## The volume per atom of Al3SbAs2 (P3m1) as a function of biaxial strain in the (0001) plane

Using SevenNet-0+D3(BJ) in SevenNet, we search for the biaxial strain in the (0001) plane that gives Al3SbAs2 (P3m1) a volume per atom of 24.90 Å³, within a tolerance of 0.03 Å³. Only the settings -1, -0.5, 0, +0.5 and +1 % can actually be computed here.

Starting at 0 %, we obtain 24.74 Å³.

We are too low at the moment. Recall that stretching a crystal usually gives it more volume. Following that, we try +0.5 % next, which gives 24.90 Å³.

This is within the tolerance, and no further runs are needed.